**Matching a required mean nearest-neighbour distance within crystals that contain titanium**

Out of 12 crystals that contain titanium, I want one whose mean nearest-neighbour distance comes to 2.0795 Å within 0.0300 Å. The calculations use r2SCAN+SOC in the unnamed code, and I do them for one candidate at a time. The mean atomic mass of each candidate is known in advance, as listed here.

```
candidate   structure  mean atomic mass (u)
Ti2NiMo        P4/mmm                  62.6
Ti2SnPb3O9         Cm                  65.3
TiTa3Si2         Fmm2                 107.8
TiCuPtW          P4mm                 122.6
Ti3N           P6_322                  39.4
Ti2AlW       P4_2/mmc                  76.6
Ti2V             Cmcm                  48.9
TiNb2Si6         C222                  44.7
TiMoN2       P6_3/mmc                  43.0
TiTaAl5W       P4/mmm                  68.4
TiW             Fd-3m                 115.9
Ti3N2            R-3m                  34.3
```

My choice follows a trend from earlier results for crystals that contain titanium: a higher mean atomic mass mostly means a larger mean nearest-neighbour distance.

For TiMoN2, the first candidate, I get 2.1455 Å. That is too high, so the next candidate should have a lower mean atomic mass. I chose Ti3N2, whose mean atomic mass is 34.3 u. It gives 2.0889 Å. That is within tolerance of the target, so this is the crystal the search was for.